Among 11 crystals that contain antimony, one is sought whose density equals 3.530 g/cm³ within 0.200 g/cm³. The candidates are calculated one after the other with PBEsol in GPAW.

The mean atomic mass is known for every candidate and is given in the following table.

| candidate | mean atomic mass (u) |
|---|---|
| AuSbSe2 (R3m) | 119 |
| Al2GaIn2Sb5 (Imm2) | 96 |
| NaSbF6 (Fm-3m) | 32 |
| Sc2NbVAl4Sb4 (C222) | 69 |
| AlBSb2 (R3m) | 70 |
| K2Hg2SbAs (P-6m2) | 113 |
| Nb6AlSb (Pm-3) | 88 |
| Ca2AlSb (Amm2) | 57 |
| Cs2NbSbO6 (Fm-3m) | 58 |
| SnPbSb2Cl2O4 (Amm2) | 70 |
| CaMgCdSb2 (P3m1) | 84 |

Since earlier results for crystals that contain antimony show that a higher mean atomic mass mostly accompanies a higher density, this relation serves as a guide in choosing among the candidates.

1. The first candidate is Sc2NbVAl4Sb4, whose density comes out as 6.073 g/cm³.
2. As the value exceeds the target, the next candidate should have a lower mean atomic mass. This is NaSbF6, at 32 u, which gives 2.926 g/cm³.
3. The value is too low. Taking Ca2AlSb next, whose mean atomic mass is 57 u and thus higher, gives 3.428 g/cm³.

This crystal is therefore the one sought, and the search ends.